Question: at which biaxial strain in the (0001) plane does the elastic constant C11 of SiGe (P-6m2) reach 166.9 GPa, within 2.0 GPa? Calculations with PBEsol in Quantum ESPRESSO 7.5 answer it. Only the settings 0, +1.2, +2.4 and +3.6 % are available for runs.

A first run at +2.4 % yields 143.4 GPa.

The value is below the target, but one run cannot show the direction. At 0 % the result is 167.3 GPa.

The result is close enough to 166.9 GPa, and the search is complete after two runs.